Target: a formation energy of -0.983 eV/atom, within 0.100 eV/atom, among 11 crystals of space group P4/mmm. Calculations are rev-vdW-DF2 in VASP, one candidate per run. Candidates with their mean atomic mass, known in advance:

```
candidate  mean atomic mass (u)
TaNbSi4                    64.4
CdSiF6                     31.8
Pb4SeS3                   125.5
Sc2ZnGa                    56.3
CaFeCO2                    28.0
CdFeO2                     50.1
NbRu6Mo                    99.4
Ti2AlMo                    54.7
InNi2Au                   107.3
Li2MgCdF6                  26.5
LuAl2BiO6                  53.4
```

For crystals of space group P4/mmm, earlier results suggest that when the mean atomic mass is higher, the formation energy is mostly higher as well. That guides my next pick.

The first candidate is NbRu6Mo, and its formation energy comes out as -0.055 eV/atom. Above target. Next candidate: Sc2ZnGa, mean atomic mass 56.3 u, which is lower. It gives -0.536 eV/atom. That is too high, so next is a crystal with a lower mean atomic mass: CdSiF6, at 31.8 u. It gives -2.398 eV/atom. The last two results point, along a straight line, to a mean atomic mass near 50.4 u. I ran CdFeO2, whose mean atomic mass is 50.1 u, and got -1.035 eV/atom. Close enough to -0.983 eV/atom. This is the one.